The question for CaMg2As2 (P-3m1) is at which pressure its band gap reaches 1.867 eV, within 0.006 eV. We answer it with HSE06@PBE calculations in GPAW 26.7.0. The atomic positions and cell shapes had already been relaxed with PBEsol before the present calculations. It is worth keeping in mind that the runs are limited to a fixed set of settings, namely 0, 1, 2, 3 and 4 GPa.

The search begins at 0 GPa, where the value is 1.936 eV. Since the first run, made at the end of the range, gave a value that was too high, every setting that could lower it lies on the same side. We take 2 GPa next and find 1.880 eV. The last step went the right way but not far enough, so the next run is at 3 GPa, further on. It gives 1.852 eV. Since 2 GPa and 3 GPa are adjacent settings and the target of 1.867 eV lies between their results, the search cannot be refined any further. Neither result is within the tolerance. We report 2 GPa as the closer one, with 1.880 eV. Drawing a straight line between the two results, the target would be reached at about 2.5 GPa.

The runs described above are listed in the next table in the order in which they were made.

```json
[
  {"pressure (GPa)": 0, "band gap (eV)": 1.936},
  {"pressure (GPa)": 2, "band gap (eV)": 1.880},
  {"pressure (GPa)": 3, "band gap (eV)": 1.852}
]
```